Among 11 crystals of space group P-62m, a crystal with a density of 5.45 g/cm³ within 0.10 g/cm³ is sought. The density is calculated for one candidate at a time, with PBE in VASP 6.6.1.

Each candidate is listed below with its known mean atomic mass.

```
candidate	mean atomic mass (u)
Li3H2	4.57
BaSr2S3	68.12
GeBr5	78.69
SiAs5	67.12
Zr2B3	42.98
NaCl	29.22
Mg5O	22.92
Al3RuB5	26.23
Mg2OsS6	47.91
ZrNbTe3	113.39
SbP5	46.10
```

Earlier results for crystals of space group P-62m show that those with a higher mean atomic mass mostly have a higher density. For crystals of space group P-62m, this is used to guide the choice. The search starts with Zr2B3, which gives 3.70 g/cm³. A higher mean atomic mass is sought because the last value is too low. The candidate GeBr5 (78.69 u) is taken and gives 3.41 g/cm³. For GeBr5, the result departs from the target, against the expected tendency. This shows that more than the mean atomic mass is involved. The search proceeds. As the last value lies below the target, ZrNbTe3, with a higher mean atomic mass of 113.39 u, follows. It yields 5.39 g/cm³. This is the crystal that was looked for. The search is concluded after three runs.